### Biaxial strain in the (0001) plane needed for a given strain normal to the plane in B2PN (R3m)

We search for the biaxial strain in the (0001) plane that brings the strain normal to the plane of B2PN (R3m) to 0.53 %. The tolerance is 0.05 %. All runs use PET-OMAD-S in UPET. We can run at -1.5, -0.75, +0.75 and +1.5 %. No other settings are possible.

We start at -0.75 %. The result is 0.26 %.
So far the result is too low. Since a crystal that is stretched in a plane usually gets thinner across it, the next run uses -1.5 %. The result is 0.53 %.
This result meets the target. The search stops after two runs.